The search covers 13 crystals that contain strontium. The goal is a longitudinal speed of sound within 0.08 km/s of 4.51 km/s, computed with PET-OMAD-S in UPET for one candidate after another. The table lists the known mean atomic mass of every candidate.

| candidate | mean atomic mass (u) |
|---|---|
| SrLiP (P6_3/mmc) | 42 |
| Sr2VInO6 (P4/mmm) | 44 |
| SrWO4 (I4_1/a) | 56 |
| Ba3SrLi4P4 (C2/m) | 54 |
| SrCaF4 (P4/mmm) | 34 |
| SrMoO4 (I4_1/a) | 41 |
| SrHfC3N6 (R3) | 35 |
| Sr2Nb2O7 (C2/m) | 43 |
| Sr5Br8Cl2 (P4/n) | 77 |
| SrMoS4 (I4_1/a) | 52 |
| SrAg2Ge2 (I4/mmm) | 90 |
| SrCd2P2 (P-3m1) | 75 |
| BaSr3Cl8 (Pm-3m) | 57 |

The choice follows a trend from earlier results for crystals that contain strontium: where the mean atomic mass is higher, the longitudinal speed of sound is mostly lower. SrAg2Ge2 is calculated first and gives 3.95 km/s. This is too low, so the next candidate has a lower mean atomic mass: Sr5Br8Cl2, at 77 u. It gives 3.34 km/s. Contrary to what its mean atomic mass suggests, the value for Sr5Br8Cl2 moved away from the target. Factors other than the mean atomic mass matter, and the search goes on. Since the value falls short of the target, we pick Ba3SrLi4P4, with a lower mean atomic mass of 54 u. Its result is 4.57 km/s. This is the crystal the search was looking for. It took three runs.